# Share of As replaced by Sb required for a chosen formation energy in Al3As2P (Cm)

Using VASP at the PBE level, we searched for the share of As replaced by Sb giving Al3As2P (Cm) a formation energy of −0.264 eV/atom, within 0.010 eV/atom. Only 0, 25, 50, 75 and 100 % can be used as settings for the runs.

The run at 0 % comes out at −0.529 eV/atom. The opening run used the end setting and fell short. Only one side of the range is left to try, so the next run uses 25 %, giving −0.450 eV/atom. From the last two runs, a linear estimate gives roughly 84 %. The run at 75 %, the closest available, yields −0.326 eV/atom. Drawing a straight line through the last two results suggests about 100 %. The nearest setting we can use is 100 %, giving −0.270 eV/atom. This is close enough to −0.264 eV/atom, and the search ends after four runs.

For reference, the table below gives every run in the order it was made.

```
share replaced (%)  formation energy (eV/atom)
0                                       −0.529
25                                      −0.450
75                                      −0.326
100                                     −0.270
```